At which share of Pd replaced by Pt does the density of La2Al3Ga3Pd4 (P6/mmm) come to 10.01 g/cm³, within 0.10 g/cm³? We answer this with PET-MAD-S 1.6 calculations in UPET. Calculations are only available at the following settings: 0, 25, 50, 75 and 100 %.

At 75 %, the first run gives 9.43 g/cm³. The value is too low. With a single run we cannot yet tell the direction, so the next run is at 25 %, which gives 8.13 g/cm³.

A linear estimate based on the last two runs gives about 97 %. The closest available choice is 100 %, which yields 10.07 g/cm³. That is within the tolerance, so the search stops here.